**Matching a required density of states near the Fermi level within a set of crystals that contain cobalt**

I ask which of 13 crystals that contain cobalt has a density of states near the Fermi level of 0.852 states/eV per atom, within 0.040 states/eV per atom, and calculate the density of states near the Fermi level one candidate at a time with PBE in FLEUR. The geometries come from an earlier relaxation with PBEsol, not from the method used for the properties.

Each candidate's mean atomic mass is known in advance, as listed in the following table.

\begin{tabular}{lrr}
\hline
candidate & structure & mean atomic mass (u) \\
\hline
MnCoCu5Pd & Pmm2 & 67 \\
AlFeCoNi & P4mm & 50 \\
Fe2CoNi & Cmcm & 57 \\
Mn3Fe4Co & C2/m & 56 \\
Co3PdPt3 & R3 & 124 \\
CoPtW6 & P4/mmm & 170 \\
Co2PdSi6 & P-3m1 & 44 \\
Mn5Co4Pd & P4/mmm & 62 \\
CoCu2 & I4/mmm & 62 \\
Co2Rh3Ru & C2/m & 88 \\
CoIrRu & I4mm & 117 \\
Co2MoB4 & Immm & 37 \\
ZnCo & P6/mmm & 62 \\
\hline
\end{tabular}

Since earlier results for crystals that contain cobalt mostly pair a higher mean atomic mass with a higher density of states near the Fermi level, I use the mean atomic mass to pick which candidate to try.

I start with Mn3Fe4Co, whose density of states near the Fermi level comes out as 0.973 states/eV per atom.

Too high. A crystal with a lower mean atomic mass comes next, namely Co2PdSi6 at 44 u, which gives 0.252 states/eV per atom.

With the result below the target, I move to AlFeCoNi, whose mean atomic mass of 50 u is higher. The calculation gives 0.848 states/eV per atom.

AlFeCoNi reaches the target with 0.848 states/eV per atom, after three runs in total.